**Searching crystals of space group Pmn2_1 for a target volume per atom**

Using PET-OMat-S in UPET 0.3.1, we calculate the volume per atom of 12 crystals of space group Pmn2_1 one at a time until we find one that reaches 12.2 Å³ within 0.7 Å³.

As a guide, the following table gives the known mean atomic mass of each candidate.

```
candidate    mean atomic mass (u)
AlGaInSbAs2                    81
MgCuO2                         30
Ga4CdAu                        98
GaInSb2                       107
InHO2                          37
ZrTiPt2Si2                     98
SrCaH4                         22
VWC                            82
Li3PO4                         14
PtIrGe2                       133
ZrPtGe2                       108
ZrPtSi2                        86
```

Within crystals of space group Pmn2_1, earlier results show that a larger volume per atom is mostly found together with a higher mean atomic mass, and we let this guide the choice.

Beginning with Li3PO4, we find a volume per atom of 9.9 Å³. As the last result is too low, we pick MgCuO2, whose mean atomic mass of 30 u is higher, and find 12.0 Å³. That falls within the tolerance, so the search ends here with this crystal after two runs.